At which biaxial strain in the (0001) plane does the band gap of WMoTe2Se2 (P3m1) reach 0.472 eV, within 0.006 eV? Answered by rev-vdW-DF2 calculations in Quantum ESPRESSO. Only -2, -1, 0, +1 and +2 % are available as settings.

The first setting, 0 %, gives 0.486 eV.
Too high, and the direction is not yet known, so a second run at −1 %: 0.522 eV.
Away from the target. Switching to the other side, +2 % gives 0.402 eV.
The results at 0 % and +2 % straddle the target. +1 % lies between and gives 0.454 eV.
0 % and +1 % are neighbouring settings, and the target of 0.472 eV falls between their results, yet neither result is within tolerance. The search ends without a match. The closest result is 0.486 eV, for 0 %. Linear interpolation puts the target at about +0.4 %.